Which of the crystals of space group P-4m2 has the volume per atom we want

Here is how I searched the 13 crystals of space group P-4m2 for one with a volume per atom of 28.658 Å³, to within 0.800 Å³. Each volume per atom was calculated separately with SCAN in VASP 6.6.1.

I started from the known mean atomic mass of each candidate, listed in the table below.

<table>
<tr><th>candidate</th><th>mean atomic mass (u)</th></tr>
<tr><td>HgCdSe2</td><td>117.7</td></tr>
<tr><td>LuNbO4</td><td>55.3</td></tr>
<tr><td>HgZnTe2</td><td>130.3</td></tr>
<tr><td>Al2AsN</td><td>35.7</td></tr>
<tr><td>ScNbO4</td><td>33.6</td></tr>
<tr><td>ScBN2</td><td>20.9</td></tr>
<tr><td>NaCdCuTe2</td><td>90.8</td></tr>
<tr><td>LaNbO4</td><td>49.3</td></tr>
<tr><td>NaZnCuTe2</td><td>81.4</td></tr>
<tr><td>YNbO4</td><td>41.0</td></tr>
<tr><td>Mg2TeSe</td><td>63.8</td></tr>
<tr><td>Ga2SbAs</td><td>84.0</td></tr>
<tr><td>In2AsN</td><td>79.6</td></tr>
</table>

Since earlier results for crystals of space group P-4m2 show that a higher mean atomic mass mostly comes with a larger volume per atom, I let this guide the choice.

My first choice was ScBN2, and its volume per atom turned out to be 9.697 Å³. That is too low, so next I took a crystal with a higher mean atomic mass: Ga2SbAs, whose mean atomic mass is 84.0 u. It gave 25.727 Å³. From a straight line through the last two results I estimated a mean atomic mass of about 95.5 u, and NaCdCuTe2, at 90.8 u, was the closest one still untried. Its result was 28.083 Å³. That makes this crystal the one being looked for, and the search stops here.